### Setting the mean nearest-neighbour distance of Sr2TiSnO6 (P4/mmm) by pressure

At which pressure does the mean nearest-neighbour distance of Sr2TiSnO6 (P4/mmm) reach 2.133 Å, within 0.001 Å? Calculations with WC in SIESTA 5.4.2 are used to find out. The available settings are limited to 0, 2, 4 and 8 GPa.

At 4 GPa, the first result is 2.117 Å. The value so far is too low. Since pressure usually brings the atoms closer together, the next run uses 2 GPa, which gives 2.125 Å. A straight line through the last two runs reaches the target at about 0.0 GPa. The nearest available setting is 0 GPa, which gives 2.133 Å. That is within tolerance of the target, so the search stops here after three runs.

Here are all the runs from above, in the order they were carried out.

| pressure (GPa) | mean nearest-neighbour distance (Å) |
|---|---|
| 4 | 2.117 |
| 2 | 2.125 |
| 0 | 2.133 |